For CrAgTeSe (R3m), the pressure is sought at which the density comes to 6.9 g/cm³, with a tolerance of 0.1 g/cm³. The runs are PBEsol calculations performed in VASP. Only the settings 0, 2, 4 and 8 GPa are accessible to the calculations.

A first calculation at 0 GPa gives 5.8 g/cm³.

The current value is too low. It is known that pressure raises the density. The search therefore moves to 4 GPa, which yields 6.9 g/cm³.

The target, 6.9 g/cm³, is thus reached within the tolerance after two runs.